# Cu2O (Pn-3m): adjusting biaxial strain in the (111) plane to reach a given volume per atom

At what biaxial strain in the (111) plane does Cu2O (Pn-3m) have a volume per atom of 13.32 Å³, to within 0.01 Å³? I find out with calculations in SIESTA, using revPBE+D3. For this question I am restricted to runs at -1.2, 0, +1.2 and +2.4 %.

A first calculation at +2.4 % yields 13.17 Å³. I began at an extreme setting, and the value came out too low. That leaves the settings on a single side, and of these I take 0 % next. The result is 13.29 Å³.

I keep going the same way, to -1.2 %, since the last step did not go far enough. It yields 13.32 Å³. With this value inside the tolerance, the search is complete after three runs.